## Tuning the lattice parameter c of NaAuRe2O8 (I-4) by pressure

The question is which pressure gives NaAuRe2O8 (I-4) a lattice parameter c of 11.0322 Å, within 0.0100 Å. Runs at several settings with PBEsol in the unnamed code answer it. For reference, the available settings are 0, 1.5, 3, 4.5 and 6 GPa, and no others.

The search starts at 0 GPa, with a result of 11.2758 Å. The value so far is too high. Since pressure usually shortens the lattice parameters, the next run moves to 3 GPa, which gives 11.1696 Å. The last two points define a straight line that meets the target at about 6.9 GPa. At 6 GPa, the closest available setting, the value is 11.0297 Å. The value is now close enough to 11.0322 Å, and the search ends after three runs.